# Matching a set value of mean nearest-neighbour distance in a screen of crystals that contain fluorine

The aim was to identify, among 12 crystals that contain fluorine, a crystal whose mean nearest-neighbour distance equals 2.3424 Å to within 0.0500 Å. Calculations at the PBEsol level were run with VASP for one candidate at a time. The table below gives the previously known mean atomic mass of each candidate.

```
candidate         mean atomic mass (u)
Cs4IClF2 (P4/m)                   91.5
InOF (Fddd)                       49.9
NiF2 (rutile)                     32.2
KMg2BO3F2 (R32)                   20.5
SnBiF (P-6m2)                    115.6
Ag8OF3 (P-3m1)                    78.0
LiBe2BO3F2 (R32)                  13.5
YF3 (R-3c)                        36.5
Cs2BrF (Heusler)                  91.2
HfVF6 (Fm-3m)                     42.9
Re2N3F3 (C2)                      58.9
NaIO2F2 (Cmcm)                    36.6
```

Earlier results for crystals that contain fluorine show that those with a higher mean atomic mass mostly have a larger mean nearest-neighbour distance. This is used to guide the choice of candidates.

The search was started with SnBiF. Its mean nearest-neighbour distance was found to be 2.8479 Å. A result above the target was obtained, so Cs2BrF was selected, having a lower mean atomic mass of 91.2 u. The calculation gave 3.4725 Å. For Cs2BrF, the deviation from the target increased, in contradiction to the rule of thumb. Factors other than the mean atomic mass must contribute, and further candidates were considered. Since the last result was too high, a candidate with a lower mean atomic mass was taken. For NiF2 (32.2 u), 1.9808 Å was obtained. Drawing a straight line through the previous two results pointed to a mean atomic mass of about 46.5 u. Among those left, InOF (49.9 u) was closest. Its result was 2.1452 Å. A linear estimate from the last two results placed the target at a mean atomic mass of about 71.1 u. The nearest candidate left was Ag8OF3 (78.0 u), which gave 2.3698 Å. The target of 2.3424 Å is thus met within the tolerance, and the search is concluded after five runs.